**Searching crystals of space group Pbcn for a wanted band gap**

To find a band gap of 5.442 eV within 0.200 eV among 13 crystals of space group Pbcn, we calculated the candidates one at a time with PBE in Quantum ESPRESSO 7.5. The mean atomic mass is already known for every candidate and is listed below.

| candidate | mean atomic mass (u) |
|---|---|
| Y2O3 | 45.16 |
| Al2O3 | 20.39 |
| W2C | 126.56 |
| GeO2 | 34.88 |
| YTaO4 | 55.64 |
| ZrO2 | 41.07 |
| Ga2O3 | 37.49 |
| La2O3 | 65.16 |
| TaAlO4 | 45.32 |
| SiO2 | 20.03 |
| Mo2C | 67.97 |
| MgH2 | 8.77 |
| Mn2N | 41.29 |

In earlier results for crystals of space group Pbcn, the ones with a higher mean atomic mass have mostly had a smaller band gap. We use this to pick the next candidate.

The search begins with W2C, at 0.000 eV.

Too low. We move to a lower mean atomic mass and try Y2O3 (45.16 u), which gives 4.345 eV.

From the last two results, a straight line suggests a mean atomic mass of roughly 24.61 u. We try Al2O3 (20.39 u), the nearest remaining, and get 5.321 eV.

That matches the target of 5.442 eV, so the search ends here.